On the share of In replaced by Al required for a given bulk modulus of In4SbAs2P (Pmm2)

The aim is to find the share of In replaced by Al at which the bulk modulus of In4SbAs2P (Pmm2) equals 61.34 GPa, within a tolerance of 1.00 GPa. The calculations use MACE-MPA-0 in MACE 0.3.16. The set of settings at which calculations were possible is limited to 0, 25, 50, 75 and 100 %.

A first run is made at 100 %, giving 74.92 GPa. A value that is too high at an extreme setting leaves only one direction open. Accordingly, 50 % was examined next, and it gave 61.81 GPa. The result is therefore within the tolerance, and the search concludes.